Aim of this series: pick out, from 10 crystals of space group P4/mmm, a crystal with a volume per atom of 14.92 Å³ within 0.40 Å³, calculating one candidate at a time with LDA in VASP. Candidates, with their mean atomic mass already known:

| candidate | mean atomic mass (u) |
|---|---|
| BaCaPb2O6 | 68.78 |
| TiCrCN | 31.47 |
| RbNaPb2Cl6 | 73.56 |
| Ba4Sn5PbO15 | 63.60 |
| TlAg | 156.12 |
| CdCuO2 | 51.99 |
| La2ScAlO6 | 44.58 |
| Fe2Pd4SiGe | 79.76 |
| Mg2SnPF3 | 36.47 |
| ZrTaAl2 | 81.53 |

Earlier results for crystals of space group P4/mmm showed that those with a higher mean atomic mass mostly had a larger volume per atom. This guided the choice of candidates.

The search began with RbNaPb2Cl6. Result: 33.46 Å³. Too high, so a crystal with a lower mean atomic mass was taken next: TiCrCN (mean atomic mass 31.47 u). It gave 8.78 Å³. A straight line through the last two results put the target at a mean atomic mass of about 41.94 u. Of those left, La2ScAlO6 came nearest (44.58 u) and gave 11.64 Å³. Fitting a straight line to the last two results pointed to a mean atomic mass of about 59.62 u. Next was Ba4Sn5PbO15, with 63.60 u, the nearest available. Result: 13.58 Å³. Too low, so a crystal with a higher mean atomic mass was taken next: BaCaPb2O6 (mean atomic mass 68.78 u). It gave 14.85 Å³. The value fell within the tolerance, so the search ended with this crystal.